Suppose we need the density of states near the Fermi level of Rh (fcc) to be 1.283 states/eV per atom, within 0.007 states/eV per atom. Calculations with r2SCAN in the unnamed code tell us which biaxial strain in the (110) plane achieves this. Calculations are available only at the following settings: -2, -1, 0, +1 and +2 %.

The search opens with a run at 0 %, which gives 1.263 states/eV per atom. Since the result is too low and one point says nothing about the trend, we add a run at +2 %. It gives 1.342 states/eV per atom.

The runs at 0 % and +2 % fall on either side of the target. A run at +1 %, between the two, gives 1.299 states/eV per atom. No available setting reaches the target of 1.283 states/eV per atom within the tolerance. The neighbouring settings 0 % and +1 % give results on either side of the target, but both fall outside it. The closest is +1 %, with 1.299 states/eV per atom. A straight line between the two results would reach the target at about +0.6 %.